### Which share of Al replaced by Sc brings Al3GaIn2N6 (P31m) to the wanted volume per atom?

This report tracks a search: we vary the share of Al replaced by Sc for Al3GaIn2N6 (P31m) until its volume per atom reaches 13.99 Å³ within 0.09 Å³, calculating with PET-OMAD-S in UPET 0.3.1. At present the workflow accepts just the settings 0, 33.3, 66.7 and 100 %.

We start at 66.7 % and get 13.36 Å³. This is too low, and one run does not show which way to go, so we make a second run at 100 %. It gives 14.02 Å³. This is within the tolerance, so the search ends. An interpolation between the runs puts the exact value of 13.99 Å³ at about 98.5 %.